We're looking among 13 crystals of space group Immm that contain oxygen for one with a Young's modulus of 334.3 GPa, to within 7.0 GPa. We work through them one by one, using MACE-MPA-0 in MACE. Here is the volume per atom of each candidate, from earlier calculations:

| candidate | volume per atom (Å³) |
|---|---|
| Zr3HfO8 | 13.2 |
| K2TiO3 | 14.0 |
| TiSi2SnO8 | 9.7 |
| Mg3Cd2O5 | 11.3 |
| Ir3RuO8 | 11.1 |
| Zn4CoO5 | 10.2 |
| Hf2TiO6 | 10.4 |
| Mg4ZnO5 | 9.7 |
| Nb3RuO8 | 11.9 |
| TaNb3Al4O16 | 10.7 |
| HfGeSn2O8 | 11.9 |
| Si2GeSnO8 | 9.6 |
| Si3GeSn4O16 | 10.4 |

Earlier results for crystals of space group Immm that contain oxygen show that those with a larger volume per atom mostly have a lower Young's modulus. We can use that to guide the choice.

1. The first candidate is Si2GeSnO8, which gives 346.8 GPa.
2. Too high. Next is TiSi2SnO8, whose volume per atom is larger at 9.7 Å³, and it gives 338.2 GPa.

That's within the tolerance of the target, so we have found our crystal.